**Looking through films that contain gallium for the right work function**

The search ran over 10 films that contain gallium, looking for a work function of 4.9 eV within 0.1 eV. Candidates were calculated one after another with PBEsol in VASP.

The table below gave the mean nearest-neighbour distance for every candidate, taken from earlier calculations.

| candidate | crystal structure | film | mean nearest-neighbour distance (Å) |
|---|---|---|---|
| Sr5Al12Ga8(100) | – | 11 Å, Ga at the surface | 2.7735 |
| GaAu(001) | Pnma | 12.6 Å | 2.5934 |
| SrAlGa(11-20) | – | 11 Å, Al at the surface | 2.8162 |
| Al2GaPt3(001) | – | 7 Å, Ga at the surface | 2.5251 |
| GaCo3(0001) | P6_3/mmc | 6.1 Å | 2.4523 |
| Zn2GaNi4Pb(110) | – | 8 Å, Pb at the surface | 2.4387 |
| AlGaCo(001) | – | 8 Å, Ga at the surface | 2.4889 |
| Li2GaPTe(110) | – | 10 Å, Li at the surface | 2.5111 |
| Zr2GaBi(010) | Amm2 | 5.9 Å | 2.7928 |
| AlGaNi6(111) | – | 8 Å, Al at the surface | 2.4535 |

The choice was guided by earlier results for films that contain gallium, where those with a larger mean nearest-neighbour distance mostly had a smaller work function.

We started with Al2GaPt3(001), which gave 4.7 eV.

To bring the value up, the next pick had a smaller mean nearest-neighbour distance. It was AlGaNi6(111), whose mean nearest-neighbour distance was 2.4535 Å, and the result was 4.9 eV.

So this crystal was the one, and the search ended.